Target: a density of states near the Fermi level of 1.839 states/eV per atom, within 0.020 states/eV per atom. Candidates: 9 crystals that contain sodium. Method: r2SCAN in the unnamed plane-wave code, one crystal per run. Keep in mind that the geometries come from an earlier relaxation with PBEsol. We already have the mean atomic mass for all candidates, as listed here.

| candidate | structure | mean atomic mass (u) |
|---|---|---|
| Na2F3 | R-3c | 21 |
| NaZnSb | P4/nmm | 70 |
| NaAg2 | cubic Laves | 80 |
| Na2VCS | P-6m2 | 28 |
| NaTiSe2 | R-3m | 57 |
| NaTiS2 | R-3m | 34 |
| Na2MnN2 | P-3m1 | 26 |
| NaMnP | P4/nmm | 36 |
| Na2Br3 | R-3c | 57 |

Earlier results for crystals that contain sodium show that those with a higher mean atomic mass mostly have a lower density of states near the Fermi level. We use this to guide the choice of the next candidate.

The calculation for NaTiS2, our first candidate, returns 0.599 states/eV per atom. Too low. We move to a crystal with a lower mean atomic mass, namely Na2MnN2 (26 u), which gives 0.272 states/eV per atom. Na2MnN2 did not follow the rule of thumb and moved the result away from the target. We continue, keeping in mind that mean atomic mass is not the whole story. Since the value is too low, the next choice is Na2F3, whose mean atomic mass of 21 u is lower. It yields 1.825 states/eV per atom. That result is within the tolerance, so this crystal is the one sought.